For Mo2TeSeS2 (P3m1), the biaxial strain in the (0001) plane is sought at which the mean nearest-neighbour distance equals 2.529 Å to within 0.001 Å. The runs were made in the unnamed plane-wave code with rVV10. The choice of setting is confined to -0.5, 0, +0.5 and +1 %, as runs cannot be performed anywhere else.

A first run was made at 0 %, giving 2.521 Å. The result so far is too low. Given that stretching a crystal usually moves its atoms apart, the appropriate next setting is +0.5 %, and the value obtained with it is 2.525 Å. Drawing a straight line through the last two results gives about +1.00 % for the target. At +1 %, the nearest setting available, 2.529 Å was found. This agrees with the target of 2.529 Å within the tolerance. The search is therefore completed, after three runs.